We look for a crystal among 13 films that contain strontium whose surface energy is 0.73 J/m², to within 0.03 J/m². Each candidate is calculated separately with PET-OMAD-S, using UPET. Previous calculations provide the mean nearest-neighbour distance of all candidates, and we summarise them in the table that follows.

```
candidate,crystal structure,film,mean nearest-neighbour distance (Å)
Sr2ZnWO6(010),P2_1/c,11.4 Å,1.9955
SrPd2Ge2(100),I4/mmm,6.5 Å,2.6011
SrMg2N2(11-20),P-3m1,3.6 Å,2.1058
Ba3SrBi2(100),Immm,8.0 Å,3.5096
SrMgSe2(110),P4/mmm,8.9 Å,2.7957
Sr2HfO4(010),Pbam,10.3 Å,2.1595
SrSi2(001),P4_332,8.1 Å,2.6331
SrAl2Ga2(010),Imm2,8.9 Å,2.7296
SrN2(001),I4/mmm,12.6 Å,1.6464
SrGa4(100),I4/mmm,8.8 Å,2.7231
SrSnP(100),P4/nmm,6.5 Å,2.6150
BaSrSi4(100),I-4m2,6.7 Å,2.6190
BaSrPI(11-20),R3m,6.9 Å,3.0484
```

Previous results for films that contain strontium suggest a rule we can use here: a larger mean nearest-neighbour distance mostly comes with a lower surface energy. We pick candidates accordingly.

The first calculation, for SrGa4(100), gives 0.66 J/m². Since we are below the target, we move to a smaller mean nearest-neighbour distance. SrSnP(100), at 2.6150 Å, gives 0.72 J/m². Hence this crystal is the one we set out to find, and the search ends.